### Adjusting biaxial strain in the (0001) plane to reach a set density for LaCo5 (P6/mmm)

At which biaxial strain in the (0001) plane does the density of LaCo5 (P6/mmm) come to 8.098 g/cm³, within 0.010 g/cm³? This is determined by calculations with MACE-MPA-0 in MACE 0.3.16. Calculations are restricted to the settings -0.75, 0, +0.75 and +1.5 %.

The first run, at 0 %, gives 8.225 g/cm³. The result so far is too high, and stretching a crystal usually lowers its density. On that basis the search continues with +1.5 %, which returns 8.097 g/cm³. That meets the target of 8.098 g/cm³ within the set tolerance, so no further runs are needed. An interpolation between the runs places exactly 8.098 g/cm³ at about +1.488 %.